This search finds the share of O replaced by N that gives BaTiO3 (R3m) a lattice parameter a of 5.9746 Å, within 0.0100 Å. Each run is a MACE-MPA-0 calculation in MACE 0.3.16. Calculations are available only at 0, 4.76, 8.33 and 16.67 %.

The search starts at 8.33 %, which gives 5.8780 Å.

One run cannot show the direction for a value below the target. A run at 0 % is added and gives 5.7437 Å.

Drawing a straight line through the last two points puts the target near 14.3 %. At 16.67 %, the nearest available setting, the value is 5.9748 Å.

This matches the target within the tolerance. The search ends here, after three runs.